## In4Sb2PN (R3m): the biaxial strain in the (0001) plane that gives a chosen in-plane stress

At which biaxial strain in the (0001) plane does the in-plane stress of In4Sb2PN (R3m) come to 2.597 GPa? The tolerance is 0.300 GPa. Runs are done with LDA in SIESTA 5.4.2. The choice is limited to -3, -1.5, +1.5 and +3 %. Runs at other settings are not possible.

First setting -3 %. The value comes out as -3.125 GPa.

The result is too low. From physics, more stretching needs more tensile stress. That points to -1.5 % as the next setting. -1.5 % gives -1.518 GPa.

The last two points on a straight line give about +2.3 % for the target. The run goes to +3 %, the nearest option, and gives 2.701 GPa.

This lies within the tolerance. The search ends.